At which thickness of a film with (10-10) faces does ScAuGe (P6_3mc) reach a density of states near the Fermi level of 0.489 states/eV per atom, within 0.030 states/eV per atom? We answer that by running PBEsol calculations in SIESTA. The runs are limited to 3.7, 7.5, 11.2 and 14.9 Å, with nothing in between.

We start at 7.5 Å and get 0.629 states/eV per atom.

That's too high, and from one run we can't tell which way to go, so we try 14.9 Å. It gives 0.402 states/eV per atom.

The target lies between the results at 7.5 Å and 14.9 Å, so we try 11.2 Å, which sits between them. It gives 0.503 states/eV per atom.

We can stop here. At 11.2 Å the value is 0.503 states/eV per atom, which meets the target of 0.489 states/eV per atom, after three runs.